The target is a volume per atom of 24.33 Å³ for Ba2CaWS6 (I4/m), within 0.02 Å³, and the variable to adjust is the biaxial strain in the (100) plane. Each run was a calculation with CHGNet 0.3.0+D3(BJ) in the chgnet package. The calculations were limited to the settings 0, +1, +2 and +3 %. Any answer therefore refers to one of these values rather than to a point in between.

I started at +2 %, which gives 24.62 Å³. It is known that stretching a crystal usually gives it more volume. As the result up to this point was too high, this pointed towards 0 %, which gave 24.34 Å³. The result is within the tolerance of the target, so the search finished after two runs.